The isotopically pure lattice thermal conductivity at 300 K of B6P (R-3m) was to be brought to 153.6 W/(m K), within 4.0 W/(m K), by choice of the biaxial strain in the (0001) plane. The runs used PET-OMat-S in UPET 0.3.1. Runs were possible only at the following settings: -1.2, 0, +1.2 and +2.4 %.

The run at 0 % came first and gave 204.8 W/(m K). Too high so far. One run alone could not show the direction, and a second was made at +2.4 %, with 155.2 W/(m K). This was close enough to 153.6 W/(m K), and the search was closed after two runs.